At which biaxial strain in the (001) plane does the mean nearest-neighbour distance of AuSn8Sb (C222) reach 2.9562 Å, within 0.0010 Å? I ran PBE calculations in the unnamed code to find out. The settings we could run are 0, +0.75, +1.5 and +2.25 %. Nothing in between was computed.

Starting point 0 %, result 2.9505 Å. The value so far is too low. Since stretching a crystal usually moves its atoms apart, the next run goes to +1.5 %, which gives 2.9629 Å. A straight line through the last two runs reaches the target at about +0.69 %. The nearest available setting is +0.75 %, which gives 2.9564 Å. That is within the tolerance, so the search stops here.